Finding the strain along [100] under uniaxial stress that gives YTaSi2O8 (I-4m2) a chosen band gap

Our task is to find the strain along [100] under uniaxial stress for which the band gap of YTaSi2O8 (I-4m2) comes to 3.38 eV, allowing a deviation of 0.01 eV. The calculations are done with PBE in VASP. Keep in mind that the search is limited to the settings -2, -1, 0, +1 and +2 %, because runs can only be carried out at these.

The first run, at −1 %, gives 3.36 eV.

We are below the target. To learn which way to go, we need a second run, and at −2 % it gives 3.39 eV.

This result meets the target within the tolerance, so we stopped the search at this point.

For exactly 3.38 eV, interpolation between the runs points to roughly −1.67 %.